## LaLuAl2O6 (I-42m): search over biaxial strain in the (001) plane for a target band gap

Task: find the biaxial strain in the (001) plane at which the band gap of LaLuAl2O6 (I-42m) reached 3.720 eV, within 0.020 eV. Calculations were run with PBEsol in VASP 6.6.1. The runs were limited to -2, -1, 0, +1 and +2 %. No other settings were possible.

First run at +2 %: 4.008 eV. The first run had used a setting at one end of the range, and its result was too high. Only settings on one side were left, so +1 % came next. It gave 3.919 eV.

Fitting a straight line to the last two runs gave about -1.2 %. The closest setting on hand, -1 %, was run next and gave 3.719 eV. That met the target within the tolerance. The search was closed after three runs.